It was to be found which of 10 crystals that contain tantalum reaches a formation energy of -3.512 eV/atom, within 0.100 eV/atom. For this, the candidates were calculated one at a time with rSCAN, using GPAW 26.7.0. Listed below is the volume per atom of each candidate, taken from earlier calculations.

```
candidate,volume per atom (Å³)
TaIrGe (half-Heusler),17.80
LaTaO4 (P-4m2),12.50
TaNbAsP (Imm2),16.59
Ba2ScTaO6 (Fm-3m),13.98
TaNbW2 (Heusler),16.77
TaNbAs2 (Imm2),17.43
TaAlO4 (P-4m2),9.81
TiTaW2 (Heusler),16.34
TiTaAlW (P4mm),16.42
LaScTa2O8 (I-4),12.43
```

For crystals that contain tantalum, a larger volume per atom has been found in earlier results to go mostly with a higher formation energy. The choice was guided by this. The search was started with TaNbAs2, which gave -0.735 eV/atom. Too high a result was obtained, and the next candidate, LaScTa2O8, was picked for its smaller volume per atom of 12.43 Å³. Its result is -3.413 eV/atom. The tolerance is met, so this is the crystal that was being looked for.